**Search for the biaxial strain in the (0001) plane at which Rh2O3 (R-3c) reaches a set maximum zone-centre phonon frequency without LO shift**

Aim: the biaxial strain in the (0001) plane that brings the maximum zone-centre phonon frequency without LO shift of Rh2O3 (R-3c) to 524.83 cm⁻¹, within 1.00 cm⁻¹. Method: SevenNet-0+D3(BJ) in SevenNet 0.13.0. The protocol allows runs at -0.8, 0, +0.8 and +1.6 % and at no other settings.

I begin with a run at 0 % and obtain 517.36 cm⁻¹. The value is too low, but I do not yet know the direction. At +0.8 %, I obtain 509.98 cm⁻¹. A straight line through the last two runs reaches the target at about −0.81 %. The nearest available setting is −0.8 %, which gives 525.11 cm⁻¹. The result lies within the tolerance. I end the search after three runs.